### Searching crystals that contain barium for a target bulk modulus

Using LDA in SIESTA, the bulk modulus was computed candidate by candidate to find, among 12 crystals that contain barium, one at 76 GPa within 6 GPa. The formation energy of each candidate, known from earlier calculations, is listed below.

| candidate | structure | formation energy (eV/atom) |
|---|---|---|
| Ba2ZrTaO6 | Fm-3m | -3.6524 |
| BaPb2P2 | P-3m1 | -0.3677 |
| BaAg2S2 | P-3m1 | -1.0685 |
| Ba3SrF8 | Pm-3m | -4.3225 |
| Ba3MgO4 | Pm-3m | -2.6604 |
| BaSrH4 | P4/mmm | -0.7126 |
| BaSrNb2O6 | P4/mmm | -3.4636 |
| Ba2TiPbO6 | Fm-3m | -2.8799 |
| BaAlS2F | P4/mmm | -2.3799 |
| BaCaLi2H6 | Fm-3m | -0.7351 |
| Ba2ZrSnO6 | P4/mmm | -3.2386 |
| BaZrN2 | R-3m | -1.7505 |

Candidates were chosen according to earlier findings for crystals that contain barium, in which a higher formation energy mostly accompanied a lower bulk modulus.

The search started with Ba3MgO4 and obtained 92 GPa.

As the result was too high, BaAlS2F followed, with a higher formation energy of -2.3799 eV/atom. It gave 85 GPa.

From a straight line through the two latest results, the target was expected near a formation energy of -2.0193 eV/atom. We therefore calculated BaZrN2, with -1.7505 eV/atom, and obtained 159 GPa.

The result for BaZrN2 moved away from the target, contrary to the rule of thumb, so the formation energy did not determine the outcome alone. The search continued. To lower the result, we selected BaPb2P2, whose formation energy of -0.3677 eV/atom was higher, and obtained 43 GPa.

A linear estimate from the last two results indicated a formation energy of about -0.7611 eV/atom. The nearest remaining candidate, BaCaLi2H6 (-0.7351 eV/atom), yielded 50 GPa.

As the result was too low, BaAg2S2 followed, with a lower formation energy of -1.0685 eV/atom. It gave 76 GPa.

The search among crystals ended here, as this candidate matched the target within the tolerance.